The aim was to find the biaxial strain in the (0001) plane at which the volume per atom of ZnCdTe2 (P3m1) reached 30.8 Å³, within 0.1 Å³. This was answered with PBE+D3(BJ) calculations in GPAW 26.7.0. No runs were possible between or beyond the listed settings, which were -0.75, 0, +0.75 and +1.5 %.

The search began at 0 %, which gave 31.1 Å³.

The value so far was too high. Since stretching a crystal usually gives it more volume, the next run used -0.75 %, which gave 30.8 Å³.

The value lay within the tolerance, which ended the search.